The aim is to find, among 8 crystals of space group R-3c, one with a density of 3.21 g/cm³, to within 0.20 g/cm³. Candidates are calculated one after another with revTPSS, using VASP. The mean atomic mass of each candidate is already known and is listed below.

```
candidate  mean atomic mass (u)
InBO3                     34.73
LiBiO3                    52.78
TaAgO3                    67.36
ScBO3                     20.75
AlF3                      20.99
LaScO3                    46.37
GaF3                      31.68
ScBiO3                    60.39
```

Earlier results for crystals of space group R-3c show that those with a higher mean atomic mass mostly have a higher density. This guides the choice of the next candidate.

The search begins with TaAgO3, whose density is 9.18 g/cm³.

Since the value lies above the target, we take ScBO3, whose mean atomic mass is lower at 20.75 u. Its result is 3.38 g/cm³.

So this crystal meets the target 3.21 g/cm³, and no further candidates need to be checked.